A search for a given minimum optical phonon frequency among crystals of space group P3m1

Task: among 15 crystals of space group P3m1, find one with a minimum optical phonon frequency of 155.11 cm⁻¹, within 5.00 cm⁻¹. Each candidate is calculated separately with r2SCAN in the unnamed plane-wave code.

Earlier calculations give the bulk modulus of each candidate, listed in the table below.

| candidate | bulk modulus (GPa) |
|---|---|
| GaCuAg | 106 |
| Si2Ge3Sn | 71 |
| Al2PN | 122 |
| NbMoSi | 175 |
| Cd2HgS3 | 60 |
| AlAgS2 | 85 |
| TaNbGe | 163 |
| Zr2TaC2N | 265 |
| TiAl2Rh | 127 |
| GeSnPb4 | 34 |
| TiAlAg | 109 |
| TiV2MoN4 | 334 |
| Al3CoRh | 155 |
| MgZn2Te3 | 45 |
| GaIn2SbAs2 | 55 |

For crystals of space group P3m1, the bulk modulus and the minimum optical phonon frequency mostly rise together in earlier results, with a higher bulk modulus going with a higher minimum optical phonon frequency. The choice below follows this.

The first candidate is TiAlAg, with a minimum optical phonon frequency of 69.63 cm⁻¹.

Too low. A higher bulk modulus is needed, so Zr2TaC2N (265 GPa) is next, giving 97.41 cm⁻¹.

With the value below the target, TiV2MoN4 is chosen for its higher bulk modulus of 334 GPa. It yields 154.64 cm⁻¹.

This crystal matches the target of 155.11 cm⁻¹ within the tolerance, so it is the one we were looking for.